# Selecting one of the crystals that contain calcium by static permittivity

This section searches 9 crystals that contain calcium for one with a static permittivity of 12.2 within 0.5. Each candidate's static permittivity is calculated in turn with PBE, using the unnamed code. The candidates and their minimum direct gap, as obtained in earlier calculations, are tabulated below.

```
candidate	structure	minimum direct gap (eV)
SrCa2F6	I4/mmm	7.068
Ba2CaTeO6	Fm-3m	3.092
KCaCO3F	P-6m2	4.367
CaS	rock salt	3.182
CaF2	fluorite	7.394
CaO	rock salt	4.035
CaTe	rock salt	2.631
CaSe	rock salt	2.995
Ba2CaWO6	I4/m	2.941
```

Among crystals that contain calcium, a larger minimum direct gap has mostly gone with a lower static permittivity in earlier results. This trend is used to choose which candidate to try.

1. A first calculation, for Ba2CaWO6, returns 30.6.
2. The result lies above the target. The next choice, SrCa2F6, has a larger minimum direct gap of 7.068 eV and gives 8.8.
3. Since the result is below the target, KCaCO3F is chosen next for its smaller minimum direct gap of 4.367 eV. Its result is 9.0.
4. With the value below the target, a candidate with a smaller minimum direct gap is needed, and CaS (3.182 eV) gives 12.2.

With this the search is complete after four runs: this is the crystal required.